Which of 10 crystals that contain sulfur has an effective electron mass of 0.704 mₑ, within 0.020 mₑ? The effective electron mass is calculated for one candidate at a time. The calculations use PBEsol+D3 in GPAW.

The table below shows the band gap for each candidate. These values come from earlier calculations.

| candidate | structure | band gap (eV) |
|---|---|---|
| LiS2ClO2 | Imm2 | 1.876 |
| ZnAl2S4 | spinel | 2.348 |
| CaSO4 | F-43m | 5.193 |
| GaInS2 | R3m | 0.915 |
| CdS | P6_3mc | 1.096 |
| LiGaS2 | R3m | 1.141 |
| ZnS | wurtzite | 2.280 |
| In4Se3S | P3m1 | 0.467 |
| In2SeS | R3m | 0.489 |
| Ga4SeS3 | P3m1 | 1.218 |

Earlier results cover crystals that contain sulfur. In them, the effective electron mass is mostly larger where the band gap is larger. This helps decide which candidate to try.

First comes ZnAl2S4. Its result is 0.405 mₑ.

This lies below the target. A larger band gap should help. CaSO4 is taken next, with a band gap of 5.193 eV. The result is 0.704 mₑ.

This is the crystal we were looking for.